Using PET-OMAD-S in UPET, we calculate the density of candidates from a set of 11 crystals that contain gold, one at a time, until one lies within 0.300 g/cm³ of 15.941 g/cm³. For every candidate, the mean atomic mass is known beforehand and listed here.

```
candidate       structure  mean atomic mass (u)
Au4BN2Cl           P4/mmm                 107.8
InAgAu       half-Heusler                 139.9
Hf4CuAu              C2/m                 162.4
CdAu3          Cu3Au type                 175.8
Na2AuAs              Cmcm                  79.5
Au2HgSiTe4          I-42m                 141.6
ZrInAu       half-Heusler                 134.3
Au2Pb         cubic Laves                 200.4
Ga3In2AuBi6          P3m1                 157.5
AgAuSn8              C222                 125.5
AlAu            CsCl type                 112.0
```

Earlier results for crystals that contain gold show that those with a higher mean atomic mass mostly have a higher density. We use this to guide the choice.

We start with Ga3In2AuBi6, which gives 7.766 g/cm³. Since the result is too low, the next candidate should have a higher mean atomic mass. We take Au2Pb (200.4 u) and get 15.911 g/cm³. This crystal meets the target of 15.941 g/cm³ within the tolerance, so we stop after two runs.